Searching crystals of three elements for a target minimum direct gap

The target is a minimum direct gap of 2.20 eV, within 0.09 eV. The candidates are 12 crystals of three elements. Each is calculated in turn with PBE+D3(BJ) in SIESTA.

The volume per atom of every candidate is known from earlier calculations. It is shown below.

| candidate | structure | volume per atom (Å³) |
|---|---|---|
| Al6AsP5 | P-4m2 | 20.9 |
| SnPbO2 | P4/nmm | 19.6 |
| Ba4Sb2O | I4/mmm | 35.4 |
| MgSnO2 | P2_1/m | 16.1 |
| Mg2ZnO3 | P-3m1 | 9.6 |
| AlAgSe2 | I-42d | 24.7 |
| AlBAs2 | Pmn2_1 | 18.1 |
| Ga2SeS | R3m | 23.3 |
| Mg4CdS5 | R3m | 23.3 |
| CaCd2P2 | P-3m1 | 21.8 |
| Zn2SeS | P-4m2 | 21.0 |
| SiP2O7 | P6_3/m | 11.6 |

We limit the rule to crystals of three elements. For these, earlier results show that a larger volume per atom mostly means a smaller minimum direct gap. The next candidate is chosen accordingly. First candidate: AlBAs2, with a minimum direct gap of 0.58 eV. The result lies below the target. So we move to a smaller volume per atom. Mg2ZnO3, with 9.6 Å³, gives 3.23 eV. Draw a straight line through the last two points. It meets the target near a volume per atom of 12.9 Å³. SiP2O7 is closest, at 11.6 Å³, and yields 5.72 eV. The value for SiP2O7 moved further from the target. The tendency with volume per atom does not hold here. The search proceeds. The next candidate is MgSnO2, selected for its larger volume per atom of 16.1 Å³, since the previous value was too high. Its result is 2.15 eV. This matches the target of 2.20 eV. The crystal sought is found after four runs.